Goal: among 14 crystals of space group R3m that contain nitrogen, find one whose elastic constant C12 is 86.47 GPa, allowing 5.00 GPa either way. We run MACE-MPA-0 in MACE for one candidate at a time. For each candidate, the formation energy is already known from earlier calculations:

| candidate | formation energy (eV/atom) |
|---|---|
| HfTi2V2N5 | -1.461 |
| YSc3AlN5 | -1.680 |
| HfAlCN | -0.873 |
| In5P3N2 | 0.019 |
| AlGaIn5N7 | -0.171 |
| MgGeN2 | -0.441 |
| Al4Ga4As3PN4 | -0.363 |
| Hf2NbCr2N5 | -1.088 |
| TiMoCN | -0.780 |
| ZrMoSiN | -0.562 |
| TiMoN | -0.829 |
| YScIn2N4 | -0.748 |
| Ga2In3AsN4 | -0.027 |
| Al2PN | -0.781 |

The choice is guided by a trend seen in earlier results for crystals of space group R3m that contain nitrogen: the ones with a higher formation energy mostly have a lower elastic constant C12. First up is YSc3AlN5, with an elastic constant C12 of 113.90 GPa. That is too high. The next candidate, HfTi2V2N5, has a higher formation energy (-1.461 eV/atom) and gives 146.48 GPa. For HfTi2V2N5, the value went the wrong way despite the rule of thumb. Clearly the formation energy does not tell the whole story, but we keep going. To bring the value down, we choose a crystal with a higher formation energy, namely HfAlCN (-0.873 eV/atom). The result is 187.20 GPa. The result for HfAlCN went the wrong way, so the formation energy alone does not decide it. We continue with the search. To bring the value down, we choose a crystal with a higher formation energy, namely In5P3N2 (0.019 eV/atom). The result is 51.43 GPa. A straight line through the last two results puts the target at a formation energy of about -0.211 eV/atom. Of the candidates left, AlGaIn5N7 comes nearest (-0.171 eV/atom), and it gives 83.34 GPa. The result falls inside the tolerance, so this crystal is the one we were after.